# Selecting from crystals that contain iron by mean nearest-neighbour distance

Target: a mean nearest-neighbour distance of 2.5416 Å within 0.0100 Å, among 12 crystals that contain iron. Each candidate is calculated in turn with SevenNet-l3i5 in SevenNet. Already known mean atomic mass per candidate:

```json
[
  {"candidate": "Fe2PtSn (F-43m)", "mean atomic mass (u)": 106.4},
  {"candidate": "Fe2Co3Pt3 (P-4m2)", "mean atomic mass (u)": 109.2},
  {"candidate": "Fe3NiSb4 (P2/m)", "mean atomic mass (u)": 89.2},
  {"candidate": "FeGe (P2_13)", "mean atomic mass (u)": 64.2},
  {"candidate": "Fe2Co3Ni (Pmm2)", "mean atomic mass (u)": 57.9},
  {"candidate": "CaFe2As2 (I4/mmm)", "mean atomic mass (u)": 60.3},
  {"candidate": "Cs2NaFeF6 (Fm-3m)", "mean atomic mass (u)": 45.9},
  {"candidate": "Fe3Pt2 (P4/mmm)", "mean atomic mass (u)": 111.5},
  {"candidate": "Fe2CoSn (F-43m)", "mean atomic mass (u)": 72.3},
  {"candidate": "Fe5Mo3 (Im-3m)", "mean atomic mass (u)": 70.9},
  {"candidate": "FeNiW6 (Pm-3)", "mean atomic mass (u)": 152.2},
  {"candidate": "FeAs4 (C2/c)", "mean atomic mass (u)": 71.1}
]
```

Earlier results for crystals that contain iron show that a higher mean atomic mass mostly goes with a larger mean nearest-neighbour distance. This guides the choice of candidates.

Fe2PtSn first. Its mean nearest-neighbour distance comes out as 2.6883 Å.

The result is too high, which points to a lower mean atomic mass. The next candidate is therefore Fe5Mo3, with a mean atomic mass of 70.9 u, and it gives 2.5370 Å.

Match found after two runs: this crystal meets 2.5416 Å within tolerance.